For PrLuSn6 (P4/mmm), the biaxial strain in the (001) plane is varied until the mean nearest-neighbour distance is within 0.001 Å of 3.305 Å. The runs use SevenNet-0 in SevenNet. Only the following settings can be computed: -0.8, 0, +0.8 and +1.6 %.

The first run, at 0 %, gives 3.303 Å.

This is below the target, and one run does not show which direction raises it, so a second run is made at −0.8 %. It gives 3.305 Å. This is within the tolerance, and the search ends here.